To find the biaxial strain in the (100) plane at which TiNbAl3IrRu4 (Amm2) attains a density of 9.76 g/cm³, within 0.01 g/cm³, we performed a series of r2SCAN calculations with VASP. Since runs are possible only at -2.25, -1.5, -0.75 and 0 %, the answer is restricted to these values.

An initial calculation at 0 % yields 9.60 g/cm³. It is known that stretching a crystal usually lowers its density. As the current result was too low, this pointed to -0.75 % as the next setting, and the run there gave 9.68 g/cm³.

A straight line through the last two results reaches the target at about -1.50 %. The nearest available setting is -1.5 %, which gives 9.76 g/cm³. This is close enough to the target of 9.76 g/cm³ to fall within the tolerance, which ended the search.